Locating a crystal with a set minimum direct gap among crystals of space group R3m that contain phosphorus

Which of 15 crystals of space group R3m that contain phosphorus has a minimum direct gap of 2.29 eV, within 0.10 eV? Candidates are run in turn with r2SCAN+D4 in the unnamed code. Earlier calculations give the following values of mean nearest-neighbour distance for the candidates.

```
candidate,mean nearest-neighbour distance (Å)
In7As6P,2.62
AlGa3As2P2,2.38
Ga7As6P,2.42
Al2AsP,2.39
Al3In2As3P2,2.45
Ga5SbAsP3,2.39
AlIn3As2P2,2.50
In5As2P3,2.57
Al4GaAsP4,2.37
Ga2In3As2P3,2.49
Al4SbAs2P,2.45
Ga2AsP,2.37
Al5As2P3,2.38
Ga5As2P3,2.37
AgBiPI,2.83
```

Earlier results for crystals of space group R3m that contain phosphorus show that those with a larger mean nearest-neighbour distance mostly have a smaller minimum direct gap. This guides the choice of candidates.

Al3In2As3P2 is calculated first and gives 1.42 eV. The result is too low. Al4GaAsP4, with a smaller mean nearest-neighbour distance (2.37 Å), follows and gives 2.31 eV. That matches the target of 2.29 eV, so this crystal is the one sought. The search is complete after two runs.